The question here is which of 14 crystals of space group Cmcm reaches a minimum direct gap of 1.66 eV, give or take 0.20 eV. We calculated the minimum direct gap one candidate at a time, using mBJ in VASP. Before these calculations, the crystal structures had been relaxed with r2SCAN. The known mean atomic mass values of the candidates are these:

| candidate | mean atomic mass (u) |
|---|---|
| VAlO4 | 23.65 |
| Ga2O3 | 37.49 |
| Ag2S | 82.60 |
| BaSrZr2O6 | 50.34 |
| CaHf2O5 | 59.63 |
| ZrAl2O5 | 28.15 |
| Al2SiO5 | 20.26 |
| CaSO4 | 22.69 |
| WO3 | 57.96 |
| InI | 120.86 |
| SnS | 75.38 |
| TaSbO5 | 54.67 |
| CaTeO4 | 38.61 |
| SrSnO3 | 50.87 |

For crystals of space group Cmcm, a higher mean atomic mass usually goes along with a smaller minimum direct gap, based on earlier results. This helped us choose the next candidate. First we calculated SrSnO3: 3.93 eV. The value is above the target, so we picked Ag2S, which has a higher mean atomic mass (82.60 u). Its result is 1.94 eV. This is too high, so next we tried a crystal with a higher mean atomic mass: InI, whose mean atomic mass is 120.86 u. It gives 1.67 eV. This crystal fits the target of 1.66 eV, and the search ends after three runs.